This study searches among 10 crystals of the CsCl type for one with a maximum zone-centre phonon frequency without LO shift of 93.84 cm⁻¹, to within 5.00 cm⁻¹, calculating candidates one by one with MACE-MPA-0 in MACE 0.3.16.

Each candidate's mean atomic mass, which is already available, is given in the table below.

| candidate | mean atomic mass (u) |
|---|---|
| SrCd | 100.02 |
| MgCd | 68.36 |
| LiAg | 57.41 |
| InGe | 93.72 |
| CuPd | 84.98 |
| GaCo | 64.33 |
| BaCd | 124.87 |
| InSn | 116.76 |
| NiGe | 65.66 |
| CaCd | 76.24 |

The search is guided by a trend seen in earlier results for crystals of the CsCl type, where a higher mean atomic mass mostly comes with a lower maximum zone-centre phonon frequency without LO shift.

For MgCd, the first candidate, the result is 161.14 cm⁻¹. As the result exceeds the target, we turn to a crystal with a higher mean atomic mass, namely InGe (93.72 u), which yields 96.56 cm⁻¹. This crystal meets the requirement, and the search is complete after two runs.